At which biaxial strain in the (001) plane does the in-plane stress of BaSn2PbO6 (Amm2) reach −1.16 GPa, within 0.30 GPa? Calculations with r2SCAN in VASP answer this. We are restricted to runs at -1, -0.5, +0.5 and +1 %.

The search begins with a run at +1 %, which gives 2.63 GPa.

The value so far is too high. Since more stretching needs more tensile stress, the next setting to try is +0.5 %, which gives 1.33 GPa.

The linear estimate from the last two runs is about −0.46 %. The closest setting we can use is −0.5 %, and there the result is −1.33 GPa.

No more runs are needed, since this result is within the tolerance of the target.